Selection of a crystal by ionisation energy from films that contain magnesium

The task was to identify which of 12 films that contain magnesium has an ionisation energy of 2.8 eV within 0.1 eV. The ionisation energy was computed successively for individual candidates with TASK in VASP. All structures used here were relaxed beforehand with HSE06. Earlier calculations provide the band gap for all candidates, as summarised below.

| candidate | crystal structure | film | band gap (eV) |
|---|---|---|---|
| MgNiO3(0001) | R-3 | 4.5 Å | 1.80 |
| Mg3N2(10-10) | P6_3/mmc | 12.0 Å | 1.41 |
| MgS(11-20) | wurtzite | 14.1 Å | 5.89 |
| MgSiO3(110) | Cmcm | 10.3 Å | 5.59 |
| MgSnPbSe3(11-20) | P3m1 | 4.1 Å | 3.12 |
| BaMg2As2(11-20) | P-3m1 | 13.4 Å | 2.45 |
| MgTe(11-20) | NiAs type | 12.5 Å | 3.62 |
| Mg2CdSe3(010) | Cc | 6.3 Å | 3.79 |
| Sr2MgSb2(010) | Cmc2_1 | 8.8 Å | 1.91 |
| MgSn2Pb2Se5(100) | Imm2 | 8.3 Å | 1.86 |
| MgZn2P2(11-20) | P-3m1 | 3.9 Å | 2.62 |
| MgGeO3(10-11) | R-3 | 4.1 Å | 4.81 |

Earlier results for films that contain magnesium show that those with a larger band gap mostly have a higher ionisation energy. This trend was used to guide the choice among the candidates. The calculation for Mg2CdSe3(010), taken first, gives 6.2 eV. Since the result is too high, Mg3N2(10-10), whose band gap is smaller at 1.41 eV, was calculated next, giving 2.8 eV. With the tolerance met, this crystal is identified as the one sought.